**Crystals that contain tin screened by density**

Among 11 crystals that contain tin, one is sought whose density lies within 0.100 g/cm³ of 6.376 g/cm³. Each candidate is calculated in turn with rVV10 in the unnamed plane-wave code. The mean atomic mass of each candidate is already known and is listed below.

| candidate | mean atomic mass (u) |
|---|---|
| TaSi2SnC2 (P3m1) | 63.3 |
| VSnS4 (P2/m) | 49.6 |
| ZnSnSeS (Pmc2_1) | 73.8 |
| SnBr2F2 (Cmmm) | 63.3 |
| ZrSnSeS3 (P3m1) | 64.2 |
| GeSnSb4Te4Se4 (Cm) | 107.5 |
| WSnTeS3 (P2_1/m) | 87.7 |
| SnBiSbTe4 (R-3m) | 137.1 |
| Ge2Sn2TeS5 (P2_1) | 67.1 |
| Ge7SnS8 (Cm) | 55.2 |
| SnPbSeS (Pmn2_1) | 109.2 |

Within crystals that contain tin, the mean atomic mass and the density have so far tended to rise together, those with a higher mean atomic mass mostly having a higher density. This informs the selection.

1. First to be calculated is ZnSnSeS, with 4.456 g/cm³.
2. Too low. Moving to a higher mean atomic mass, the search takes SnPbSeS, whose mean atomic mass is 109.2 u, and obtains 6.405 g/cm³.

This crystal is therefore the one sought, and no further candidates are examined.